At which biaxial strain in the (001) plane does the density of Be2SiSnP4 (I-4) come to 3.20 g/cm³, within 0.01 g/cm³? We settle this by calculations with vdW-DF3-opt1 in Quantum ESPRESSO. Calculations are available only at the following settings: 0, +1, +2 and +3 %.

The search opens with a run at 0 %, which gives 3.30 g/cm³. With the result too high, we can rely on a simple physical fact: stretching a crystal usually lowers its density. The setting that this suggests next is +1 %, and it gives 3.26 g/cm³. We are closer but not there yet, so the next run goes further, to +3 %. It yields 3.19 g/cm³. Since this agrees with 3.20 g/cm³ within the tolerance, the search is complete after three runs. An interpolation between the runs places the exact value of 3.20 g/cm³ at roughly +2.71 %.